We look for the biaxial strain in the (110) plane at which Li2O (antifluorite) has a band gap of 4.73 eV. A deviation of up to 0.01 eV is accepted. The calculations use PBEsol in the unnamed plane-wave code. We can run calculations at the following settings only: 0, +0.8, +1.6 and +2.4 %.

The first run is at +1.6 %. It gives 4.78 eV. This value is too high. One run does not show which way to go. A second run is therefore made at +0.8 %. It gives 4.83 eV. A linear estimate from the last two runs puts the target near +2.40 %. The closest setting that can be used is +2.4 %. The run there gives 4.73 eV. The result lies within the tolerance. The search took three runs in total.